Which biaxial strain in the (0001) plane gives InN (wurtzite) a volume per atom of 16.38 Å³, within 0.03 Å³? Runs with PBE in Quantum ESPRESSO settle it. Calculations can be done at 0, +1, +2 and +3 % and at no other setting.

The first run, at 0 %, gives 15.99 Å³. +2 % comes next, because stretching a crystal usually gives it more volume and the value so far is too low. It gives 16.38 Å³. That result is close enough to 16.38 Å³. The search stops after two runs.